Crystals that contain magnesium screened for elastic constant C11

The question is which of 9 crystals that contain magnesium has an elastic constant C11 of 48.7 GPa, within 10.0 GPa. I calculated the elastic constant C11 for one candidate at a time, with PET-OMat-S in UPET 0.3.1. I looked up the mean nearest-neighbour distance for each candidate in earlier calculations. The table below lists them.

| candidate | mean nearest-neighbour distance (Å) |
|---|---|
| MgGeN2 (R-3m) | 2.10 |
| GdMgHgPt (F-43m) | 3.03 |
| MgAuSn (half-Heusler) | 2.82 |
| MgHgTe2 (I-42d) | 2.84 |
| Mg7CdTe2S6 (P3m1) | 2.51 |
| LaMgBN (P4/nmm) | 1.96 |
| Mg3AlSi8 (R-3m) | 2.52 |
| LiMgCo12P8 (P-6m2) | 2.27 |
| Mg4MnN4 (P-43m) | 2.08 |

Earlier results tell us something about crystals that contain magnesium. When the mean nearest-neighbour distance is larger, the elastic constant C11 is mostly lower. I relied on that.

The search began with MgAuSn. That gives 72.5 GPa. The value is too high. Next came MgHgTe2, with a larger mean nearest-neighbour distance of 2.84 Å. That gives 43.4 GPa. That settles it, after two runs in total.